Goal: among 12 crystals that contain nickel, find one whose longitudinal speed of sound is 5.6 km/s within 0.1 km/s. Method: PET-OMat-S calculations in UPET 0.3.1, one candidate after another.

The following table gives the mean nearest-neighbour distance of the candidates, taken from earlier calculations.

```
candidate      structure  mean nearest-neighbour distance (Å)
Ni6SiS2             I4mm                                2.280
Ni2CuIr             Pmmm                                2.564
Fe5Ni              P-6m2                                2.410
NiPdGe2           Pmn2_1                                2.441
Co3Ni4Pt            P2/m                                2.463
ZrNiGe      half-Heusler                                2.545
NiCu5Sn2              Pm                                2.601
CoNiPt              P2/m                                2.546
Al8Co3Ni           Pm-3m                                2.448
Ni2AuIr             Pmmm                                2.576
MnFeNi5Pt           Imma                                2.502
Co2Ni3Si10          Immm                                2.311
```

For crystals that contain nickel, earlier results give a useful rule: when the mean nearest-neighbour distance is larger, the longitudinal speed of sound is mostly lower. The choice below follows this rule.

The first candidate is Ni2AuIr. Its longitudinal speed of sound comes out as 4.4 km/s. The value is short of the target, so a crystal with a smaller mean nearest-neighbour distance comes next. For Fe5Ni, with 2.410 Å, the result is 5.7 km/s. The value is within the tolerance. This crystal is therefore the one sought, and the search ends after two runs.